Calculations with PET-OMAD-S in UPET 0.3.1 are used to locate the biaxial strain in the (001) plane at which the volume per atom of ZrHfTi3W3Si8 (Pmm2) reaches 15.39 Å³ to within 0.02 Å³. Runs are limited to -1.2, 0, +1.2 and +2.4 %, and no intermediate settings are available.

Starting at 0 %, we obtain 15.29 Å³.

So far the value is too low. It is known that stretching a crystal usually gives it more volume. The search therefore moves to +2.4 %, which gives 15.56 Å³.

Drawing a straight line through the two most recent points gives about +0.9 % for the target. The closest setting we can use is +1.2 %, and it yields 15.40 Å³.

The target value is thus reached within the tolerance, and the search ends at this point.